Task: among 9 crystals of space group P6_3/mmc, find one with a density of 10.7 g/cm³ to within 0.3 g/cm³. Candidates are calculated one after another with PBEsol in VASP 6.6.1.

Known mean atomic mass values for the candidates:

```
candidate,mean atomic mass (u)
RbCuCl3,51
Au2Ge,156
Ru2Si,77
Al3Ru2,57
K2S,37
YTiO3,37
MgS2,29
Pt2Si3,95
MnSbO3,45
```

Among crystals of space group P6_3/mmc, a higher mean atomic mass mostly goes with a higher density in earlier results. We use that to guide the choice.

We started with RbCuCl3. Its density comes out at 3.6 g/cm³.

Below target. Next is Pt2Si3, with a higher mean atomic mass (95 u). Result: 10.0 g/cm³.

That falls short. Trying a higher mean atomic mass with Au2Ge (156 u) gives 14.7 g/cm³.

After three runs, the search ends without a suitable crystal. By the guiding rule and what we've computed, its mean atomic mass should lie between 95 u and 156 u. No untried candidate does. The best we got was 10.0 g/cm³, for Pt2Si3.